Dependence of the volume per atom of HgF2 (fluorite) on uniaxial strain along z

The target is a volume per atom of 14.26 Å³ ± 0.01 Å³ for HgF2 (fluorite). The uniaxial strain along z is varied, and each setting is evaluated with PBEsol in the unnamed code. Calculations are available only at -3, -2.5, -2, -1.5, -1, -0.5, 0, +0.5, +1, +2, +2.5 and +3 %.

Starting at 0 % gave 14.16 Å³. Because stretching a crystal usually gives it more volume, a result that is too low indicates on which side the next setting lies. +2.5 % was therefore run, giving 14.51 Å³. A linear estimate from the last two results places the target near +0.71 %. The closest available setting is +0.5 %, which gave 14.23 Å³. Since the target is bracketed by the runs at +0.5 % and +2.5 %, the next run was placed at +2 %, giving 14.44 Å³. The target lies between the results at +0.5 % and +2 %, so +1 %, between the two, was tried next. It gave 14.30 Å³. Between +0.5 % and +1 %, two adjacent settings, the target of 14.26 Å³ is crossed, but neither result is close enough to it. The nearest value is 14.23 Å³, for +0.5 %. By linear interpolation, the target would be reached at about +0.71 %.